The strain along [001] under uniaxial stress is sought at which Co10NiPd5 (Pm) has a volume per atom of 12.53 Å³ within 0.01 Å³. Each run is an EAM calculation in LAMMPS 22 Jul 2025. Runs can be performed at -1, 0, +1 and +2 % and at no other setting.

Starting at 0 % gives 12.42 Å³. The value so far is too low. Since stretching a crystal usually gives it more volume, the next setting is +2 %, which gives 12.53 Å³. The target 12.53 Å³ is met within the tolerance, which ends the search after two runs.